The task is to find, among 9 crystals of space group Pa-3, one with a volume per atom of 15.509 Å³ within 0.200 Å³. Candidates are calculated one after another using PBEsol in the unnamed plane-wave code.

The following table gives the known mean atomic mass for each candidate.

| candidate | mean atomic mass (u) |
|---|---|
| PtP2 | 85.7 |
| GeN2 | 33.5 |
| CoS2 | 41.0 |
| HgO2 | 77.5 |
| TaO2 | 71.0 |
| IrS2 | 85.4 |
| CdO2 | 48.1 |
| ZnO2 | 32.5 |
| PtSe2 | 117.7 |

To guide the choice, we rely on earlier results for crystals of space group Pa-3: where the mean atomic mass is higher, the volume per atom is mostly larger as well.

The first candidate is PtSe2, whose volume per atom comes out at 19.275 Å³. Since the value is too high, we try PtP2, whose mean atomic mass is lower at 85.7 u. The result is 15.393 Å³. That is within the tolerance, so the search ends here after two runs.